The aim is to find which of 12 crystals of space group P6_3/mmc has a mean nearest-neighbour distance of 2.6507 Å, within 0.0300 Å. The mean nearest-neighbour distance is calculated for one candidate at a time with PBEsol in VASP 6.6.1.

Known values of mean atomic mass for all candidates are listed here.

| candidate | mean atomic mass (u) |
|---|---|
| TiAs | 61 |
| MnOsSn | 121 |
| CuSn3 | 105 |
| RuPbO3 | 71 |
| GaRu2 | 91 |
| PtIr3 | 193 |
| SnO2 | 50 |
| GaSiN2 | 31 |
| NaSmO2 | 51 |
| LaCuSi | 77 |
| CsScBr3 | 84 |
| Ni2Pd | 75 |

Among crystals of space group P6_3/mmc, a higher mean atomic mass has mostly gone with a larger mean nearest-neighbour distance in earlier results. The choice of candidates follows this trend.

Starting with SnO2, the result is 1.9149 Å.

The result is too low, so the next candidate has a higher mean atomic mass: MnOsSn, at 121 u. It gives 2.6428 Å.

This crystal meets the target, which ends the search.